# Ga3AlN4 (Cm): the strain along [001] under uniaxial stress that gives the wanted density

Calculations with PBEsol in VASP are used to find the strain along [001] under uniaxial stress at which Ga3AlN4 (Cm) has a density of 5.483 g/cm³, to within 0.008 g/cm³. Calculations are available for -3, -1.5, 0, +1.5 and +3 % only.

At +1.5 %, the first run yields 5.404 g/cm³. The result is too low, and stretching a crystal usually lowers its density. The next setting is therefore -1.5 %, for which 5.487 g/cm³ is obtained. With this, the tolerance is satisfied. In total, two runs were made. For exactly 5.483 g/cm³, interpolation between the runs suggests a setting of about -1.36 %.